The task in this entry is to find the pressure at which the volume per atom of TiNiSi4 (Amm2) comes to 12.37 Å³, with a tolerance of 0.03 Å³. I use MACE-MPA-0 in MACE 0.3.16. Only the settings 0, 2.5, 5 and 7.5 GPa are open to calculation.

Beginning with 0 GPa, I get 13.05 Å³. Because pressure lowers the volume per atom, a value that is too high tells me which side to search. I choose 5 GPa and obtain 12.57 Å³. A straight line through the last two runs reaches the target at about 7.1 GPa. The nearest setting available is 7.5 GPa, which gives 12.38 Å³. This meets the target of 12.37 Å³ within the tolerance, so no further run is needed.